This search looked for a bulk modulus of 44.97 GPa, within 6.00 GPa, among 14 crystals of 5 elements. The bulk modulus was computed candidate by candidate with r2SCAN in VASP.

The table below records the mean nearest-neighbour distance of each candidate, taken from earlier calculations.

| candidate | structure | mean nearest-neighbour distance (Å) |
|---|---|---|
| ZrSiGeSnO8 | I-4m2 | 1.760 |
| Be2SiGeAsP3 | P1 | 2.211 |
| ZrHfSiGeO8 | I-4m2 | 1.757 |
| GaInCdSiAs4 | I-4 | 2.447 |
| Al4Cu2AsPSe4 | C222 | 2.396 |
| Be2SiSnSbAs3 | P1 | 2.344 |
| In2CdSnAs2P2 | Fmm2 | 2.570 |
| AlGa2BP2N2 | Pm | 1.863 |
| Al2InSi3C3N3 | P31m | 1.863 |
| Al2Ga2Sb2AsP | Pm | 2.471 |
| AlCdAgHgTe4 | I-4 | 2.709 |
| LaNbSiGeO8 | I-4m2 | 1.789 |
| In2CdSnAs3P | Cm | 2.581 |
| Be2SiGeAs3P | P1 | 2.239 |

Earlier results for crystals of 5 elements showed that those with a larger mean nearest-neighbour distance mostly had a lower bulk modulus. This trend guided the choice of candidates.

The first candidate was Be2SiGeAsP3, with a calculated bulk modulus of 91.66 GPa.

The result lay above the target. The next candidate, GaInCdSiAs4, had a larger mean nearest-neighbour distance (2.447 Å) and gave 66.67 GPa.

Linear estimate of the mean nearest-neighbour distance at the target: about 2.652 Å. Nearest remaining candidate: AlCdAgHgTe4 (2.709 Å). Result: 43.43 GPa.

This was the crystal sought, and the search for 44.97 GPa ended after three runs.